The question here is which of 10 crystals of space group P-3m1 has a minimum direct gap of 0.72 eV, within 0.10 eV. The minimum direct gap is calculated with HSE06 in VASP, one candidate at a time. The relaxation of the structures was done separately, with r2SCAN, before these calculations. The mean atomic mass of each candidate is already known and is listed below.

| candidate | mean atomic mass (u) |
|---|---|
| SrCa2N2 | 39 |
| MgZn2O3 | 34 |
| AlGaAg2O4 | 47 |
| BaMg2As2 | 67 |
| ScGa2InO6 | 40 |
| MgZn2Se3 | 65 |
| SrCd2Sb2 | 111 |
| La2S3 | 75 |
| Pb3TeSe2 | 151 |
| MgZn2S3 | 42 |

What helps here is that, for crystals of space group P-3m1, earlier results show a higher mean atomic mass mostly going with a smaller minimum direct gap. I picked candidates on that basis.

I started with MgZn2O3, which gave 3.70 eV. The value is too high, so the next choice was SrCd2Sb2, whose mean atomic mass is higher at 111 u. It came out at 0.66 eV. That matches the target of 0.72 eV within the tolerance, so this is the crystal I was looking for. It took two runs to find it.